At which biaxial strain in the plane normal to [111] does the pressure of GaAs (zinc blende) reach -1.92 GPa, within 0.07 GPa? To answer this, we ran PBE calculations in the unnamed code. Keep in mind that results exist only at -2.08, -1.25, -0.83, -0.42, +0.83, +1.25, +1.67, +2.08 and +2.5 %.

At -2.08 %, the first result is 2.19 GPa. The value so far is too high. Since stretching a crystal lowers the pressure in it, the next setting to try is +0.83 %, which gives -0.76 GPa.

The last two points, joined by a straight line, hit the target at about +1.97 %. At +2.08 %, the nearest setting on offer, the result is -1.80 GPa. That moved toward the target but fell short, so we continue to +2.5 % and get -2.13 GPa. No setting hits the target of -1.92 GPa. The results for +2.08 % and +2.5 %, which are neighbours, lie on either side of it, but neither is within the tolerance. The closer of the two is +2.08 %, with -1.80 GPa. A straight line between the two results reaches the target at about +2.23 %.